We search 13 crystals that contain vanadium for a density of 15.2 g/cm³, allowing 0.3 g/cm³. The candidates are calculated one after another with LDA, using VASP 6.6.1. We already know the mean atomic mass of each candidate. The values are these:

\begin{tabular}{lr}
\hline
candidate & mean atomic mass (u) \\
\hline
VPt (P4/mmm) & 123.0 \\
VN (rock salt) & 32.5 \\
LiV (CsCl type) & 28.9 \\
V2AlC (P6\_3/mmc) & 35.2 \\
TaVN2 (P4/mmm) & 65.0 \\
TaV (Cmmm) & 115.9 \\
HfV2 (cubic Laves) & 93.5 \\
V3Pt (Cu3Au type) & 87.0 \\
VRu (CsCl type) & 76.0 \\
VSi2 (P6\_222) & 35.7 \\
V3Si (Pm-3n) & 45.2 \\
Ba2V3Tl5O12 (P-42m) & 74.6 \\
VH (NiAs type) & 26.0 \\
\hline
\end{tabular}

For crystals that contain vanadium, earlier results show that mean atomic mass and density mostly rise together: a higher mean atomic mass usually means a higher density. The choice follows from this. Our first choice is V3Si, and its density is 6.1 g/cm³. The result is below the target. We therefore turn to a crystal with a higher mean atomic mass, namely VPt (123.0 u), and obtain 15.1 g/cm³. No further crystals need to be checked, since this one is within the tolerance of the target.